**Finding the strain along [0001] under uniaxial stress at which HfTi2Nb2N5 (R3m) reaches a target uniaxial stress**

At what strain along [0001] under uniaxial stress does HfTi2Nb2N5 (R3m) reach a uniaxial stress of -4.56 GPa, within 0.40 GPa? Calculations with MACE-MPA-0 in MACE can answer that, as follows. Only the following settings can be run: -2, -1, +1 and +2 %.

At +2 % the result is 4.20 GPa. So far the result is too high, and because more stretching needs more tensile stress, the search moves to -1 %. That run gives -2.21 GPa. A straight line through the last two runs reaches the target at about -2.1 %. The nearest available setting is -2 %, which gives -4.50 GPa. This result is close enough to -4.56 GPa, and the search ends after three runs.